Which share of S replaced by Se gives K2S (antifluorite) a maximum zone-centre vibration frequency of 177.6 cm⁻¹? We accept any result within 2.0 cm⁻¹. To find out, we run PBEsol calculations in VASP. Only the following settings can be chosen for a run: 0, 25, 50, 75 and 100 %.

At 0 %, the first calculation yields 186.8 cm⁻¹. The first run sat at one end of the range of settings, and its result came out too high. That leaves settings on one side only. The next run, at 25 %, gives 176.6 cm⁻¹. This value lies within the tolerance. The search ends after two runs. We can also estimate the exact setting. Interpolating between the runs, exactly 177.6 cm⁻¹ is reached at about 22.5 %.